There are 8 crystals of space group R-3m to choose from, and the target is a longitudinal speed of sound of 4.554 km/s, within 0.200 km/s. Each candidate gets its own PBEsol calculation in Quantum ESPRESSO. As a starting point, here is the mean nearest-neighbour distance of each candidate from earlier calculations.

| candidate | mean nearest-neighbour distance (Å) |
|---|---|
| Ba2HN | 2.7983 |
| Zr2TaB6 | 2.0232 |
| Zr2VB6 | 1.9907 |
| Ti2MoB6 | 1.9485 |
| KYSe2 | 2.9564 |
| Zr2NbB6 | 2.0284 |
| Ca2PI | 2.9491 |
| Y3GaN4 | 2.3369 |

Previous results offer a hint for crystals of space group R-3m: where the mean nearest-neighbour distance is larger, the longitudinal speed of sound is mostly lower.

First up is Ti2MoB6, with a result of 10.505 km/s. Above the target, then. Next in line is Ca2PI, chosen for its larger mean nearest-neighbour distance of 2.9491 Å, and it gives 4.426 km/s. That matches the target of 4.554 km/s, so this crystal is the one sought.